At which biaxial strain in the (0001) plane does the density of GaBSbP (P3m1) come to 5.008 g/cm³, within 0.010 g/cm³? I answered this with calculations using PBEsol in VASP. Only 0, +1, +2 and +3 % can be used as settings.

Starting at 0 %, I obtain 5.098 g/cm³. The value so far is too high. Since stretching a crystal usually lowers its density, I moved to +1 %, which gave 5.008 g/cm³. The value is within the tolerance, so the search was complete after two runs.